### CuBiS2 (Pnma): determination of the strain along [100] under uniaxial stress required for a specified band gap

The task is to find the strain along [100] under uniaxial stress at which the band gap of CuBiS2 (Pnma) reaches 0.595 eV, to within 0.010 eV. Calculations with PBE in Quantum ESPRESSO are used to answer it. Only the settings -3, -1.5, 0, +1.5 and +3 % are available for calculation.

We began at +1.5 %, which gives 0.422 eV.

The result falls short of the target, but one run cannot show the trend. A second run at 0 % gives 0.484 eV.

The last two runs, joined by a straight line, point to about -2.7 %. The run at -3 %, the nearest available, gives 0.593 eV.

This is within tolerance of the target, so the search ends after three runs.